The target is an ionisation energy of 5.630 eV within 0.030 eV. Candidates are 10 films that contain arsenic, calculated successively with r2SCAN in VASP 6.6.1. Geometries come from an earlier relaxation with PBEsol. From earlier calculations, the candidates have the following band gaps:

```
candidate           crystal structure                     film  band gap (eV)
InAs(11-20)                  wurtzite                   12.9 Å          1.077
Ga3In3SbAs5(100)                    –  12 Å, Sb at the surface          1.326
AlAs(11-20)                  wurtzite                   16.0 Å          1.871
ZnGeAs2(11-20)                    R3m                    4.0 Å          1.197
Ga2In2SbAs3(11-20)                R3m                   10.6 Å          0.971
CaAlAs(11-20)                    P3m1                    7.9 Å          0.485
GaIn4Sb3As2(11-20)                R3m                    6.7 Å          0.424
Al5AsP2N2(11-20)                  R3m                    3.6 Å          2.159
LiAsSe2(110)                     C2/m                    5.4 Å          0.486
GaInSbAs(11-20)                  P3m1                    6.4 Å          0.551
```

Among films that contain arsenic, a larger band gap has mostly gone with a higher ionisation energy in earlier results, and this guides the search.

For GaInSbAs(11-20), the first candidate, the ionisation energy is 5.094 eV. The result falls short of the target. Next is InAs(11-20), with a larger band gap of 1.077 eV, which yields 5.208 eV. To raise the result, the next candidate has a larger band gap: Ga3In3SbAs5(100) at 1.326 eV, yielding 5.104 eV. Ga3In3SbAs5(100) departs from the expected trend, moving away from the target. Factors beyond the band gap matter, and the search continues. To raise the result, the next candidate has a larger band gap: AlAs(11-20) at 1.871 eV, yielding 5.623 eV. With this result, the crystal matching 5.630 eV is found.